## Identifying a crystal with a given change in volume per atom among bismuth-doped crystals

For 11 bismuth-doped crystals, the change in volume per atom is computed candidate by candidate with PET-OMat-S in UPET 0.3.1 until one reaches 5.4 % within 0.2 %. Previously calculated distances to the site's neighbours for all candidates are as follows.

```
candidate  crystal structure                                                              defect  mean distance to neighbours (Å)
Si11Ge3                   Cm                                          Bi-doped, cell of 28 atoms                            2.687
Cd2HgTe2S               P3m1                                          Bi-doped, cell of 24 atoms                            2.861
Ni2SiO4               spinel                                          Bi-doped, cell of 28 atoms                            2.105
Si2Ge3Sn               I-4m2                                          Bi-doped, cell of 30 atoms                            2.747
Cd2GeSnO6                 R3                                          Bi-doped, cell of 40 atoms                            2.209
CdSnF6                   R-3  Bi-doped, +3% biaxial strain in the (0001) plane, cell of 32 atoms                            2.180
Si2Ge5Sn                P3m1                                          Bi-doped, cell of 32 atoms                            2.709
Zn6TeSeS4               P3m1                                          Bi-doped, cell of 48 atoms                            2.676
Si3Ge5                  P3m1                                          Bi-doped, cell of 72 atoms                            2.693
Ta2Nb3C5                R-3m                                          Bi-doped, cell of 40 atoms                            2.389
GeS                      R3m  Bi-doped, −3% biaxial strain in the (0001) plane, cell of 32 atoms                            2.745
```

For bismuth-doped crystals, a smaller change in volume per atom is mostly found together with a larger distance to the site's neighbours, according to earlier results. Candidates are chosen accordingly. Starting with Bi-doped Ta2Nb3C5, the change in volume per atom is 2.6 %. The last value lies below the target. Moving to a smaller distance to the site's neighbours, Bi-doped Ni2SiO4 (2.105 Å) is calculated, and 7.5 % is obtained. From a linear fit to the last two results, the target corresponds to a distance to the site's neighbours near 2.227 Å. Bi-doped Cd2GeSnO6, at 2.209 Å, is calculated next: 5.3 %. This crystal meets the criterion. The search ends after three runs.